To identify the share of P replaced by Sb giving a lattice parameter a of 4.094 Å (tolerance 0.010 Å) for Al2AsP (P3m1), we performed PET-MAD-S 1.6 calculations in UPET at several settings. Runs are available at 0, 33.3, 66.7 and 100 % and at no other settings.

The first run, at 33.3 %, gives 4.018 Å.

As the result lies below the target and one point alone does not show which way to proceed, we tried 66.7 % next, obtaining 4.099 Å. As this falls within the tolerance, the search stops, having taken two runs in total.